Candidates: 11 crystals of space group I4_1/amd. Wanted: a density of 3.19 g/cm³, allowing 0.30 g/cm³. Each is calculated in turn with PBEsol in CP2K 2026.2. Known mean atomic mass for all candidates:

```
candidate  mean atomic mass (u)
NbBO4                     27.95
TaMo                     138.45
LiInSe2                   69.93
NaReO4                    45.53
LiAu                     101.95
CeO2                      57.37
NbBS4                     38.66
Si                        28.09
MgCrO4                    23.38
LuPO4                     44.99
LiInS2                    46.47
```

For crystals of space group I4_1/amd, a higher mean atomic mass has mostly gone with a higher density in earlier results. This guides the choice here. First candidate: LiAu, density 10.85 g/cm³. Too high, so next a crystal with a lower mean atomic mass: MgCrO4 (mean atomic mass 23.38 u), which gives 3.38 g/cm³. This crystal meets the target of 3.19 g/cm³. Search ended after two runs.